Let's find the isotropic strain at which the volume per atom of V2AlC (P6_3/mmc) hits 10.70 Å³, within 0.09 Å³. We use the unnamed code with PBE for each run. Keep in mind that runs are possible only at -3.83, -3.15, -2.83, -0.99, -0.78, 0, +0.36 and +3.78 %, and at no other setting.

First we try 0 %. The result is 12.00 Å³.

Here the physics tells us where to go: a stretched lattice has more volume per atom. Our value is too high, so we step to −0.78 % and get 11.72 Å³.

A straight line through the two most recent points crosses the target at about −3.62 %. Running at the nearest setting, −3.83 %, gives 10.67 Å³.

That is within the tolerance, and the search stops after three runs.